This brief records a search for the strain along [0001] under uniaxial stress that brings the volume per atom of GaIn2P3 (P3m1) to 23.563 Å³, to within 0.020 Å³, using PBEsol as implemented in the unnamed code. The admissible settings are limited to -0.75, 0, +0.75 and +1.5 %.

The search begins at +0.75 %, which gives 23.708 Å³. At this stage the result is too high. It is known that stretching a crystal usually gives it more volume. The search therefore moves to 0 %, where the value is 23.613 Å³. Because the previous step fell short, the search proceeds further, to -0.75 %. The value obtained is 23.520 Å³. Although the target of 23.563 Å³ lies between the results for the neighbouring settings -0.75 % and 0 %, neither is within the tolerance. The closest result belongs to -0.75 %, namely 23.520 Å³. By linear interpolation, the target would be reached at approximately -0.40 %.